## Pressure required for a given volume per atom of Co2NiRuSi8 (Cm)

The pressure is sought at which Co2NiRuSi8 (Cm) has a volume per atom of 12.9 Å³, with a tolerance of 0.1 Å³. Calculations with r2SCAN in VASP decide the question. Only the settings 0, 4, 8 and 12 GPa can be computed.

At 0 GPa the calculation yields 13.2 Å³. The current result is too high, and pressure lowers the volume per atom. The search therefore moves to 4 GPa. Result: 12.9 Å³. The result lies within the tolerance, so the search ends here.